Here the question is which of 12 crystals of space group P3m1 reaches a Young's modulus of 66.07 GPa within 7.00 GPa, answered by calculating one candidate at a time with SevenNet-l3i5 in SevenNet.

Earlier calculations provide the mean nearest-neighbour distance of each candidate, as given in the table below.

```
candidate	mean nearest-neighbour distance (Å)
ScIn3N4	2.1546
CdHgTeS	2.6453
GaCuS2	2.2557
MgCd2S3	2.5173
PtSi5SnC5	1.9403
ZnCd2CuO4	2.0484
AgSbTeSe	2.9587
Zn2SeS	2.4013
Si5GeSnC5	1.9548
Cd4TeSeS2	2.6232
MgCd5Se3S3	2.5892
Zn4TeSeS2	2.4216
```

Among crystals of space group P3m1, a larger mean nearest-neighbour distance has mostly gone with a lower Young's modulus in earlier results, and the choice of candidates follows this trend.

The first candidate is MgCd5Se3S3, with a calculated Young's modulus of 41.89 GPa. Since the value is below the target, the next choice is MgCd2S3, whose mean nearest-neighbour distance is smaller at 2.5173 Å. The result is 43.13 GPa. Below target. Next is Zn2SeS, chosen for its smaller mean nearest-neighbour distance (2.4013 Å), with the result 65.20 GPa. This crystal is therefore the one sought, and the search ends here.